Which of the 12 crystals of space group Cmcm that contain iodine has a formation energy of −2.08 eV/atom? A result within 0.05 eV/atom is accepted, and the formation energy is obtained for each candidate separately from r2SCAN calculations in VASP 6.6.1.

Earlier calculations give the volume per atom of the candidates, which is tabulated below.

| candidate | volume per atom (Å³) |
|---|---|
| CsAg2I2Br | 39.833 |
| InPbI3 | 41.846 |
| TlI | 40.162 |
| TlGeI3 | 37.192 |
| CsPbI3 | 47.014 |
| TlPbI3 | 42.208 |
| CuI | 25.240 |
| TlCdI3 | 37.518 |
| CsBaI3 | 52.982 |
| CsCaI3 | 44.909 |
| InI | 37.876 |
| AgPbI3 | 36.889 |

For crystals of space group Cmcm that contain iodine, earlier results indicate that the formation energy is mostly lower where the volume per atom is larger. This trend is used in choosing the next candidate.

1. The first candidate is AgPbI3, and its formation energy is found to be −0.63 eV/atom.
2. As the result is too high, CsPbI3 is taken next, its volume per atom of 47.014 Å³ being larger. The calculation gives −1.34 eV/atom.
3. The value lies above the target. A candidate with a larger volume per atom is therefore needed, and CsBaI3, with 52.982 Å³, is calculated, giving −2.10 eV/atom.

This result is within the tolerance of the target, so the search among the crystals is complete.